This section looks for the biaxial strain in the (0001) plane at which the strain normal to the plane of NiSe2 (CdI2 type) is 1.4 %, within 0.3 %. All runs use r2SCAN+D3(BJ) in VASP. The accessible settings are limited to -2.4, -1.2, +1.2 and +2.4 %, and no intermediate values can be run.

A first run at +1.2 % yields -1.5 %. So far the result is too low, and a crystal that is stretched in a plane usually gets thinner across it. This points to -1.2 % as the next setting, which yields 1.6 %. That result lies within the tolerance, so the search stops here after two runs. For exactly 1.4 %, interpolation between runs gives about -1.05 %.